Goal: a maximum zone-centre phonon frequency without LO shift of 710.6 cm⁻¹, to within 20.0 cm⁻¹. The candidates are 13 crystals that contain indium. SevenNet-l3i5 calculations in SevenNet are run for one at a time.

Known beforehand is the mean atomic mass of each candidate:

| candidate | structure | mean atomic mass (u) |
|---|---|---|
| InPd2Ge | C222 | 100.1 |
| In2CO | R-3m | 64.4 |
| Mg2InPO2 | I4/mmm | 37.7 |
| MgIn4CdO8 | F-43m | 51.7 |
| GaIn4As4N | I4mm | 84.3 |
| Al3In2CuO8 | Cm | 35.9 |
| AlIn6Sb7 | R3 | 112.0 |
| Sc6In2O | Fm-3m | 57.3 |
| InCuTe2 | R-3m | 108.4 |
| Ba2InSbO6 | P4/mmm | 60.7 |
| Mg3In2O5F2 | I4/mmm | 35.0 |
| InSb | zinc blende | 118.3 |
| In3CuAg | P3m1 | 103.2 |

The choice is guided by earlier results. In crystals that contain indium, a higher mean atomic mass mostly comes with a lower maximum zone-centre phonon frequency without LO shift.

We start with InCuTe2. The result is 119.7 cm⁻¹.

Too low. We move to a lower mean atomic mass and pick Al3In2CuO8 (35.9 u). The result is 686.5 cm⁻¹.

This falls short. A lower mean atomic mass should help, so Mg3In2O5F2 is tried. Its mean atomic mass is 35.0 u, its result 700.1 cm⁻¹.

This is within the tolerance. It is the crystal we were looking for.